## Finding the biaxial strain in the (0001) plane at which B2AsP (P3m1) reaches a target mean nearest-neighbour distance

The aim of this numerical experiment is to find the biaxial strain in the (0001) plane at which the mean nearest-neighbour distance of B2AsP (P3m1) reaches 2.018 Å, within 0.002 Å, using PET-OMat-S calculations in UPET 0.3.1. Only the settings -2.4, -1.2, 0, +1.2 and +2.4 % are admissible in the runs, which means that the search proceeds over these values alone.

The first run, at +2.4 %, gives 2.024 Å. As the current result is too high and stretching a crystal usually moves its atoms apart, the search continues on the side this indicates, with 0 %. That run gives 2.002 Å. The linear estimate from the last two runs places the target at roughly +1.7 %, so the next run is made at +1.2 %, the nearest setting available. It gives 2.013 Å. Since +1.2 % and +2.4 % are adjacent settings whose results bracket the target of 2.018 Å, and neither result falls within the tolerance, the search closes without success. The best available choice is +1.2 %, at 2.013 Å, and the straight line joining the two results meets the target at about +1.7 %.